For Mg2Zn3O5 (R3m), we look for the strain along [0001] under uniaxial stress giving a mean nearest-neighbour distance of 1.9907 Å, accepting results within 0.0007 Å. The calculations use PBE in Quantum ESPRESSO. Runs are possible at -3, -2, -1 and 0 % and at no other setting.

A first calculation at 0 % returns 1.9921 Å.

At this point the result is too high. It is known that stretching a crystal usually moves its atoms apart, so the search moves to -1 %, obtaining 1.9884 Å. The search ends without a match. Settings -1 % and 0 % are adjacent and bracket 1.9907 Å, yet both results fall outside the tolerance. Of the two, 0 % comes closest with 1.9921 Å, and linear interpolation places the target at roughly -0.4 %.